### Search over biaxial strain in the (001) plane for a given Fermi velocity of PtRu3 (Imm2)

For PtRu3 (Imm2), we look for the biaxial strain in the (001) plane at which the Fermi velocity equals 3.646 ×10⁵ m/s within a tolerance of 0.008 ×10⁵ m/s. The answer is found by running RPBE calculations in GPAW at several settings. Structural relaxation was done in a separate, earlier step with r2SCAN, and the values here were computed on the resulting structures. Calculations in this data set can be run only at 0, +0.75, +1.5 and +2.25 %, and no intermediate settings are available.

A first calculation at 0 % returns 3.815 ×10⁵ m/s. The search began at one end of the settings, where the result turned out too high. Only one direction was left open after that, and the following run, at +0.75 %, gave 3.767 ×10⁵ m/s.

From a straight line through the previous two points, the target should lie at about +2.64 %. The run at +2.25 %, the closest setting available, returns 3.647 ×10⁵ m/s. The result falls within the tolerance around the target 3.646 ×10⁵ m/s, which ended the search after three runs.